# Finding the biaxial strain in the (001) plane that gives Al4SbAs3 (P-43m) a chosen density

Using PET-MAD-S 1.6 in UPET 0.3.1, I searched for the biaxial strain in the (001) plane at which Al4SbAs3 (P-43m) has a density of 3.83 g/cm³, with a tolerance of 0.01 g/cm³. It should be said that runs could only be carried out at 0, +0.75, +1.5 and +2.25 %, and no intermediate settings were considered.

At 0 %, the first calculation gives 3.85 g/cm³. It is known that stretching a crystal usually lowers its density. As the result up to this point was too high, this pointed towards +1.5 %, which gave 3.79 g/cm³.

A straight line through the last two runs reaches the target at about +0.50 %. The nearest available setting is +0.75 %, which gives 3.82 g/cm³. This is within the tolerance, so the search ended here.